Which of 11 crystals that contain scandium has a formation energy of -0.86 eV/atom, within 0.10 eV/atom? To answer this, the formation energy was calculated for one candidate at a time with r2SCAN+D3(BJ) in the unnamed plane-wave code.

Earlier calculations provide the volume per atom of each candidate, as given in the table below.

| candidate | structure | volume per atom (Å³) |
|---|---|---|
| MgSc2Se4 | R-3m | 27.2 |
| ScSiTe3 | P-31m | 30.5 |
| ScAl2B3N6 | P-6m2 | 12.6 |
| ScZrTaO6 | P4_2nm | 12.1 |
| ScNbS4 | I-4 | 27.0 |
| ScAlO3 | R3c | 9.7 |
| ScTaO4 | C2/c | 10.9 |
| Sc3ZnGaCdO8 | R3m | 11.9 |
| ScSiSe3 | R-3 | 24.2 |
| Sc4TeSeC2 | R3m | 22.1 |
| Sc4CN3 | Pm-3m | 11.6 |

Since, for crystals that contain scandium, a larger volume per atom has mostly been found together with a higher formation energy, this trend served as a guide for the choice.

For MgSc2Se4, the first candidate, the result is -1.59 eV/atom. Below target. Next is ScSiTe3, chosen for its larger volume per atom (30.5 Å³), with the result -0.81 eV/atom. This matches -0.86 eV/atom within the tolerance, and the search ends with this crystal.